Which of 8 crystals of space group R3m that contain nitrogen has a band gap of 4.1 eV, within 0.1 eV? We calculate the band gap with rVV10 in VASP, one candidate after another.

Previous calculations already determine the volume per atom for every candidate, which the table summarises.

<table>
<tr><th>candidate</th><th>volume per atom (Å³)</th></tr>
<tr><td>Ge2SiN4</td><td>10.0</td></tr>
<tr><td>SiGe4SnN8</td><td>10.9</td></tr>
<tr><td>Ge2SnN4</td><td>11.8</td></tr>
<tr><td>AlGaSbN</td><td>19.7</td></tr>
<tr><td>GaInSbN</td><td>21.3</td></tr>
<tr><td>Al2In2BN5</td><td>12.0</td></tr>
<tr><td>ScAl2In2N5</td><td>13.7</td></tr>
<tr><td>BN</td><td>9.0</td></tr>
</table>

For crystals of space group R3m that contain nitrogen, earlier results link a larger volume per atom to a mostly smaller band gap, and the search relies on this link. We begin with GaInSbN, which gives 0.0 eV. The result is too low. A smaller volume per atom points to BN, with 9.0 Å³, and the calculation gives 4.1 eV. With this value within the tolerance, the search has found its crystal after two runs.